Using PET-OMat-S in UPET, I searched for the biaxial strain in the (001) plane that brings the density of MnCoNi2 (Pmm2) to 8.984 g/cm³, within 0.020 g/cm³. The available settings are -4.5, -3, -1.5 and 0 %. No runs are possible between or beyond these values.

My first run was at 0 %. It gave 8.572 g/cm³. The current value is too low. Stretching a crystal usually lowers its density, so I chose -3 % as the next setting. It gave 8.815 g/cm³. The last two runs put the target at about -5.1 % on a straight line. At -4.5 %, the nearest available setting, I got 8.977 g/cm³. So -4.5 % is the setting I was looking for: it gives 8.977 g/cm³. The search ended after three runs.